My aim was to find a crystal among 10 crystals with the Heusler structure that contain gallium with an elastic constant C12 of 18.6 GPa, allowing a deviation of 4.0 GPa. Each candidate was calculated separately with PBEsol in VASP.

Earlier calculations give the volume per atom for every candidate. I list them below.

```
candidate  volume per atom (Å³)
AlGaRu2                  13.269
Ca2LiGa                  25.323
VGaFe2                   11.240
LiGa2Pt                  14.100
TiGaCu2                  13.098
NbGaFe2                  12.461
LiGa2Ir                  13.610
Ga2IrRu                  13.515
LiGaAg2                  15.225
LiGa2Co                  12.130
```

I chose the next candidate based on earlier results for crystals with the Heusler structure that contain gallium, where a larger volume per atom usually comes with a lower elastic constant C12.

1. The first candidate I calculated was VGaFe2, and its elastic constant C12 came out as 165.9 GPa.
2. To bring the result down, I went to LiGaAg2, which has a larger volume per atom (15.225 Å³). Its result was 75.9 GPa.
3. Because the result was too high, I looked for a larger volume per atom and chose Ca2LiGa at 25.323 Å³. I got 20.8 GPa.

I took this crystal as the answer, having made three runs.